**Picking a crystal by its minimum direct gap from crystals of space group C2/m that contain germanium**

To find which of 11 crystals of space group C2/m that contain germanium has a minimum direct gap of 1.193 eV, within 0.200 eV, we run HSE06@PBE calculations in GPAW 26.7.0 on one candidate at a time. Before these calculations, the structures had been relaxed with a different method, r2SCAN. We already have the mean atomic mass for all of them, as listed below.

| candidate | mean atomic mass (u) |
|---|---|
| Ga4GeO8 | 37 |
| ZrSi2GeO8 | 29 |
| ZrGe3O8 | 36 |
| Zn2GeSnO6 | 42 |
| Ge4Te2SeS | 82 |
| Al4GeO8 | 24 |
| Zn3SiGe2N6 | 38 |
| SiGe2 | 58 |
| Ge4Te3Se | 94 |
| Ge3SnO8 | 39 |
| SiGe | 50 |

Earlier results show a rule for crystals of space group C2/m that contain germanium: if the mean atomic mass is higher, the minimum direct gap is mostly smaller. The choice follows this rule.

First comes Ga4GeO8: 4.104 eV.

Too high. We pick a crystal with a higher mean atomic mass, SiGe2 (58 u), and get 1.658 eV.

That is too high, so the next crystal should have a higher mean atomic mass: Ge4Te2SeS, with 82 u. It gives 0.562 eV.

Here the search finds nothing. Going by the results and by the rule that guided the search, the mean atomic mass of the wanted crystal should lie between 58 u and 82 u. No untried candidate has a mean atomic mass in that range. Of all results, the one for SiGe2 came closest, at 1.658 eV.